The task is to find the strain along [010] under uniaxial stress at which SiGeSn2O8 (Cmmm) has a minimum direct gap of 1.40 eV, within 0.01 eV. I use PBEsol in VASP 6.6.1 for the calculations. Keep in mind that the calculations cover just -0.75, 0, +0.75 and +1.5 %. Values in between were not computed.

My first run, at +0.75 %, gives 1.35 eV. This is too low, and one run does not tell me which way to go. So I make a second run at −0.75 %, which gives 1.44 eV. By a straight line through the two most recent points, the target lies at about −0.08 %. At 0 %, the closest setting I can use, I get 1.40 eV. That is close enough to 1.40 eV, and the search ends.